At which biaxial strain in the (0001) plane does the density of Si3Ge (P3m1) come to 3.13 g/cm³, within 0.01 g/cm³? Calculations with PBE in CP2K answer this. Runs are available only at the following settings: -2.4, -1.2, 0, +1.2 and +2.4 %.

A first run at 0 % yields 3.07 g/cm³. The value so far is too low. Since stretching a crystal usually lowers its density, the next setting to try is −1.2 %, and it gives 3.14 g/cm³. The result lies within the tolerance, and the search is finished. By interpolation between the runs, 3.13 g/cm³ exactly corresponds to about −1.03 %.